Calculations with LDA+U, run in Elk 10.4.9, were set up to find the pressure at which the band gap of ZnS (zinc blende) reached 2.560 eV, give or take 0.030 eV. All crystal structures had been relaxed beforehand using PBEsol. Only a fixed set of settings was available for the simulations: 0, 2.5, 5, 7.5 and 10 GPa.

At 7.5 GPa, the starting point, the result was 2.684 eV. Too high, and with only one point the direction was unknown. A second run at 2.5 GPa gave 2.434 eV. According to a linear estimate from the last two points, the target lay at about 5.0 GPa. The run at 5 GPa, the nearest setting, gave 2.565 eV. That was close enough to 2.560 eV, and the search ended after three runs.